Density of LiCoO2 (R-3m) as a function of share of Co replaced by In

We look for the share of Co replaced by In at which LiCoO2 (R-3m) has a density of 5.453 g/cm³, within 0.040 g/cm³. The runs use PBEsol in the unnamed plane-wave code. Runs can be carried out at 0, 33.3, 66.7 and 100 % and at no other setting.

The first run, at 66.7 %, gives 5.626 g/cm³. The value is too high, and the direction is not yet known. A second run at 0 % gives 5.145 g/cm³.

A line through the last two points meets the target at about 43 %. The run at 33.3 %, the nearest setting, yields 5.427 g/cm³. The tolerance is met, so no further run is needed.